# Which share of Cu replaced by Ag gives Mg3Cu5 (C222) the wanted lattice parameter b

Calculations with PBEsol in Quantum ESPRESSO serve to determine the share of Cu replaced by Ag at which Mg3Cu5 (C222) reaches a lattice parameter b of 8.62 Å, within 0.03 Å. Calculations can be carried out only at the following settings: 0, 40, 60, 80 and 100 %.

The first run, at 40 %, gives 8.16 Å. The result lies below the target, but one run cannot tell which way to move. At 0 %, the second run gives 7.87 Å. Wrong direction. At 60 %, on the other side, the result is 8.49 Å. Next, a linear estimate through the last two runs gives about 73 %, so the run is made at 80 %, the nearest available. It gives 8.55 Å. This moved toward the target without reaching it, so 100 % is tried next and gives 8.62 Å. Here the result falls within the tolerance, which concludes the search.